**Finding the biaxial strain in the (001) plane that gives Ga2O3 (C2/m) a chosen mean nearest-neighbour distance**

Using MACE-MPA-0+D3(BJ) in MACE, we look for the biaxial strain in the (001) plane at which Ga2O3 (C2/m) reaches a mean nearest-neighbour distance of 1.8833 Å, allowing a deviation of 0.0010 Å. It is worth keeping in mind that the runs are limited to a fixed set of settings, namely 0, +1.5, +3 and +4.5 %.

We start at 0 % and obtain 1.8756 Å. Our current result is too low. We know from physics that stretching a crystal usually moves its atoms apart. This points to +3 % as the next setting, and the calculation gives 1.8902 Å. The linear estimate from the last two runs is about +1.6 %. The nearest available setting is +1.5 %, and there the value is 1.8830 Å. The search ends here after three runs. At +1.5 % the value is 1.8830 Å, which meets the target.